The aim of this search is to find the pressure at which the lattice parameter a of Re (hcp) reaches 2.7554 Å, within 0.0010 Å. Each run is an EAM calculation in LAMMPS 22 Jul 2025. Only the settings 0, 2.5, 5 and 10 GPa can be computed.

A first run is made at 0 GPa. It gives 2.7610 Å. Because pressure usually shortens the lattice parameters, and the value so far is too high, the workflow moves to 5 GPa. This run gives 2.7491 Å. From the last two runs, a linear estimate puts the target at about 2.4 GPa. The run is made at 2.5 GPa, the nearest available setting, and gives 2.7550 Å. The search is complete after three runs, because this value is within the tolerance.